The question addressed here is which pressure gives BeTe (NiAs type) a lattice parameter c of 5.8185 Å, with a tolerance of 0.0200 Å. The answer is obtained from r2SCAN calculations in VASP. The set of admissible settings is restricted to 0, 5, 10 and 20 GPa.

At 0 GPa, the starting point, the calculation returns 6.0352 Å. With the value too high, the relation that pressure usually shortens the lattice parameters determines the side on which to continue. The run at 10 GPa returns 5.8263 Å. This value agrees with the target of 5.8185 Å within the tolerance, so no further run is required.